**Solution: a crystal among crystals that contain arsenic with a set bulk modulus**

The task is to find, among 8 crystals that contain arsenic, one whose bulk modulus is 60 GPa to within 1 GPa. Each candidate is calculated separately with GFN1-xTB in tblite. The mean nearest-neighbour distance of the candidates, from earlier calculations, is as follows.

```
candidate           mean nearest-neighbour distance (Å)
AlGa5As6 (P3m1)                                    2.48
Al2Ga3InAs5P (Cm)                                  2.43
Ga2InAs2P (I-4m2)                                  2.47
Al2Ga2SbAs3 (Cmm2)                                 2.46
In2AsP (Cm)                                        2.59
Al2AsP (P-4m2)                                     2.39
Al2GaAs3 (P3m1)                                    2.43
Al3Ga3As4P2 (Cm)                                   2.41
```

Among crystals that contain arsenic, a larger mean nearest-neighbour distance mostly goes with a lower bulk modulus, according to earlier results. We use this to choose the next candidate.

The first candidate is Al3Ga3As4P2, with a bulk modulus of 64 GPa. The value exceeds the target, which points to a crystal with a larger mean nearest-neighbour distance. Al2Ga2SbAs3 has 2.46 Å, and its calculation gives 60 GPa. No further crystals need to be checked, since this one is within the tolerance of the target.